For BaTeCNCl (P2_1/m), which biaxial strain in the (100) plane gives a mean nearest-neighbour distance of 2.0774 Å, within 0.0010 Å? We answer this with calculations in VASP 6.6.1, using PBE. Only the settings -2.4, -1.2, 0, +1.2 and +2.4 % are available for calculation.

The first run, at 0 %, gives 2.0844 Å.

As things stand the result is too high. We know that stretching a crystal usually moves its atoms apart, and this points towards −1.2 %. That setting gives 2.0777 Å. The result falls within the tolerance, so no further runs are needed. In all, two runs were made.